This search goes through 10 crystals that contain bismuth to find one whose minimum direct gap is 0.48 eV, within 0.10 eV. Candidates are run one at a time with PW91 in SIESTA. The following table gives the volume per atom for each candidate, as obtained in earlier calculations.

```
candidate  structure  volume per atom (Å³)
LiCr4BiO8      I-4m2                  11.6
KBiTe2          R-3m                  37.8
AlBiO3          R-3c                  11.2
TaBiO4      I4_1/amd                  16.2
ScBiO3           R3c                  14.1
Li3Bi          Fm-3m                  19.3
TlBiSe2         R-3m                  31.1
CaMg2Bi2       P-3m1                  30.9
Sc2AlBiO6        R32                  12.5
TaBiO4          Cmmm                  14.6
```

In earlier results for crystals that contain bismuth, the minimum direct gap has mostly been smaller where the volume per atom is larger, so the volume per atom serves as a guide for picking candidates. The search begins with LiCr4BiO8, whose minimum direct gap is 1.42 eV. That is too high, so the next candidate has a larger volume per atom: Li3Bi, with 19.3 Å³. It gives 0.88 eV. Too high, so we choose a larger volume per atom. The next candidate is CaMg2Bi2 (30.9 Å³), which gives 0.45 eV. Since this matches 0.48 eV within the tolerance, the search ends with this crystal.